Al5Ga3Sb8 (Cm): setting the lattice parameter a by share of Sb replaced by As

We want to know at what share of Sb replaced by As the lattice parameter a of Al5Ga3Sb8 (Cm) comes to 14.23 Å, give or take 0.06 Å. To find out, we run PBE in VASP 6.6.1. The settings we are able to run are 0, 12.5, 62.5, 75 and 100 %, and no others.

The first run, at 0 %, gives 15.25 Å. The first run, at the outermost setting, gave a value that is too high. With that, the search can only move in one direction. Next comes 12.5 %, with a result of 15.11 Å. A straight line through the last two runs reaches the target at about 91 %. The nearest setting available is 100 %, which gives 14.06 Å. The linear estimate from the last two runs is about 86 %. At 75 %, the nearest available setting, we get 14.36 Å. Here the search runs out of settings. 14.23 Å lies between what 75 % and 100 % give, but both results are outside the tolerance. The nearer one comes from 75 %, with 14.36 Å. A straight line between the two results suggests about 86 % as the setting that would reach the target.

The following table gives each run mentioned so far, in the order in which it was made.

```
share replaced (%)	a (Å)
0	15.25
12.5	15.11
100	14.06
75	14.36
```